Among 10 crystals of two elements, a crystal with a Debye temperature of 464.9 K, within 10.0 K, was sought. The Debye temperature was calculated for one candidate at a time with optB86b-vdW in VASP 6.6.1. The mean atomic mass of each candidate, known beforehand, is listed below.

<table>
<tr><th>candidate</th><th>structure</th><th>mean atomic mass (u)</th></tr>
<tr><td>TaGe</td><td>rock salt</td><td>127</td></tr>
<tr><td>ZrGe</td><td>rock salt</td><td>82</td></tr>
<tr><td>SiC</td><td>zinc blende</td><td>20</td></tr>
<tr><td>ScAl3</td><td>Cu3Au type</td><td>31</td></tr>
<tr><td>GaN</td><td>zinc blende</td><td>42</td></tr>
<tr><td>NbGe</td><td>rock salt</td><td>83</td></tr>
<tr><td>AlP</td><td>zinc blende</td><td>29</td></tr>
<tr><td>ScN</td><td>zinc blende</td><td>29</td></tr>
<tr><td>ScSi3</td><td>Cu3Au type</td><td>32</td></tr>
<tr><td>AlRh7</td><td>Fm-3m</td><td>93</td></tr>
</table>

Among crystals of two elements, a higher mean atomic mass has mostly gone with a lower Debye temperature in earlier results, and the selection was made accordingly.

Starting with AlP, the Debye temperature comes out as 542.0 K. To lower the result, a candidate with a higher mean atomic mass was selected: ScSi3, with 32 u. It gives 471.8 K. The result matches the target of 464.9 K within the tolerance, so this is the crystal sought.